The biaxial strain in the (010) plane at which the volume per atom of Ga5InAs5P (Cm) reaches 25.23 Å³, within 0.08 Å³, was sought by calculations at the PBE level with VASP. Only the settings -1.5, 0, +1.5 and +3 % can be used for the runs.

A first calculation was made at 0 %, yielding 24.14 Å³. So far the result is too low. It is known that stretching a crystal usually gives it more volume. Accordingly, +1.5 % is chosen as the next setting, and 24.69 Å³ is obtained. Drawing a straight line through the last two points yields about +3.0 % for the target. The next run was therefore performed at +3 %, giving 25.27 Å³. This lies within the tolerance, and the search is ended.

The complete sequence of runs is given in the following table.

```
strain (%)  volume per atom (Å³)
0                          24.14
1.5                        24.69
3                          25.27
```